### Search for a target maximum gap near the Fermi level among point defects in crystals that contain scandium

The search seeks, among 10 point defects in crystals that contain scandium, one with a maximum gap near the Fermi level of 1.1 eV to within 0.1 eV, calculating each candidate in turn with r2SCAN in the unnamed plane-wave code.

The distance to the site's neighbours of each candidate, known from earlier calculations, is listed below.

\begin{tabular}{lrrr}
\hline
candidate & crystal structure & defect & mean distance to neighbours (Å) \\
\hline
ScAlGaInO6 & R3 & Mg-doped, cell of 40 atoms & 2.116 \\
Sc6TeO12 & R-3 & Ga-doped, cell of 38 atoms & 2.070 \\
LuScSi2O7 & C2 & N-doped, cell of 33 atoms & 1.704 \\
Sc2S3 & Fddd & Sb-doped, cell of 40 atoms & 2.911 \\
Sc4AlN5 & I4/m & O-doped, cell of 30 atoms & 2.269 \\
Sc3InN4 & C2/m & Al-doped, cell of 48 atoms & 2.168 \\
ScInSe2 & R3m & As-doped, cell of 52 atoms & 2.784 \\
CaSc2O4 & Cmcm & Y-doped, cell of 42 atoms & 2.338 \\
ScAlIn2N4 & P-42m & Si-doped, cell of 32 atoms & 1.784 \\
Sc5InN6 & P2/m & S-doped, cell of 24 atoms & 2.454 \\
\hline
\end{tabular}

Candidates are selected according to a trend among point defects in crystals that contain scandium: earlier results show that a larger distance to the site's neighbours mostly goes with a smaller maximum gap near the Fermi level.

1. The first candidate, O-doped Sc4AlN5, gives a maximum gap near the Fermi level of 0.8 eV.
2. Since the value is too low, Al-doped Sc3InN4 follows, with its smaller distance to the site's neighbours of 2.168 Å. The result is 1.1 eV.

This crystal meets the criterion, and the search concludes after two runs.